# Adjustment of number of layers toward a set minimum direct gap for GaS (P6_3/mmc)

This search sought the number of layers giving GaS (P6_3/mmc) a minimum direct gap of 3.1 eV, within 0.1 eV. All runs used HSE06@PBE with GPAW. The calculations used structures relaxed beforehand with PBE+D3(BJ). Runs were possible only at 1, 2, 3 and 4 layers.

The first run, at 4 layers, gave 2.8 eV. Since the opening run sat at the edge of the available settings and came out too low, only one direction was left to search. 3 layers followed and returned 2.9 eV. The last step went the right way but not far enough, so the next run was at 2 layers. It gave 3.1 eV. As this lay within the tolerance, the search stopped here, having used three runs.